## Search among films with (11-20) faces that contain nitrogen for a specified value of the band gap

Among 11 films with (11-20) faces that contain nitrogen, the one with a band gap of 3.519 eV, within 0.100 eV, is sought. The band gap is calculated for one candidate at a time with PBE in VASP 6.6.1.

The mean nearest-neighbour distance of each candidate, known from earlier calculations, is listed in the following table.

| candidate | crystal structure | film | mean nearest-neighbour distance (Å) |
|---|---|---|---|
| TaVN2(11-20) | P-6m2 | 8.6 Å | 2.050 |
| Ga2AsN(11-20) | R3m | 7.3 Å | 2.066 |
| Ta2WN3(11-20) | – | 9 Å, W at the surface | 2.150 |
| In2PN(11-20) | P3m1 | 7.8 Å | 2.231 |
| Ti2CN(11-20) | R-3m | 4.5 Å | 2.089 |
| AlGaIn2N4(11-20) | P3m1 | 5.1 Å | 1.937 |
| AlCuNCl(11-20) | P3m1 | 4.9 Å | 1.950 |
| Al3GaPN3(11-20) | P3m1 | 5.0 Å | 1.915 |
| AlN(11-20) | – | 8 Å, Al at the surface | 1.848 |
| CaCN2(11-20) | R-3m | 3.7 Å | 1.502 |
| Mo2N(11-20) | R-3m | 5.8 Å | 2.014 |

For films with (11-20) faces that contain nitrogen, a larger mean nearest-neighbour distance has been found in earlier results to go mostly with a smaller band gap, and the selection was guided accordingly.

1. The calculation for Ti2CN(11-20), chosen as the first candidate, gives 0.000 eV.
2. With the result below the target, CaCN2(11-20) is selected next for its smaller mean nearest-neighbour distance of 1.502 Å. This yields 3.458 eV.

This crystal is thus the one sought, and no further candidates were calculated. In total, two runs were made.